Setting share of Sb replaced by P for a target lattice parameter c in Ga3Sb2As (Cmc2_1)

This entry seeks the share of Sb replaced by P at which Ga3Sb2As (Cmc2_1) has a lattice parameter c of 6.718 Å. A deviation of 0.030 Å is accepted. The runs use PBEsol in the unnamed code. Each run must use one of the settings 0, 25, 50, 75 and 100 %.

The search starts at 0 %. The value there is 6.924 Å. The opening run used the extreme setting at one end. Its value lay above the target. The remaining candidates all lie on one side of it. Of these, 25 % comes next. It yields 6.784 Å. More of the same change is needed. At 50 % the value is 6.659 Å. The settings 25 % and 50 % are neighbours among those available. The target of 6.718 Å lies between their results. Neither result is within the tolerance. The closer of the two is 50 %, with 6.659 Å. A straight line between the two results reaches the target at about 38 %.